# Adjusting the minimum optical phonon frequency of Al2O3 (R-3c) by varying the pressure

At which pressure does the minimum optical phonon frequency of Al2O3 (R-3c) reach 313.92 cm⁻¹, within 0.90 cm⁻¹? This is answered by calculations with PET-MAD-S 1.6+D3(BJ) in UPET. Calculations are available only at the following settings: 0, 2, 4 and 8 GPa.

We begin at 0 GPa, which yields 308.28 cm⁻¹.

The starting setting was the most extreme one available, and the value it produced was too low. It follows that the answer must lie among the settings on one side only. The next step therefore takes 4 GPa, with the result 318.08 cm⁻¹.

The last two runs, joined by a straight line, point to roughly 2.3 GPa. The closest setting that can be used is 2 GPa, and it yields 313.33 cm⁻¹.

The deviation from the target is now within the tolerance. The search therefore ends after three runs.